Calculations with PBEsol in VASP are used to find the biaxial strain in the (0001) plane for which Hf3Ti2N5 (R-3m) attains a volume per atom of 10.27 Å³, to within 0.01 Å³. The settings considered here are restricted to -2.25, -1.5, -0.75 and 0 %.

Starting at -0.75 %, the calculation gives 10.46 Å³. It is known that stretching a crystal usually gives it more volume. With the current value too high, the calculation was therefore repeated at -1.5 %, which yielded 10.36 Å³. From a straight line through the two most recent results, the target is expected at about -2.17 %. The run is made at -2.25 %, the nearest available setting, and gives 10.27 Å³. The target is thus reached within the tolerance, and the search was completed after three runs.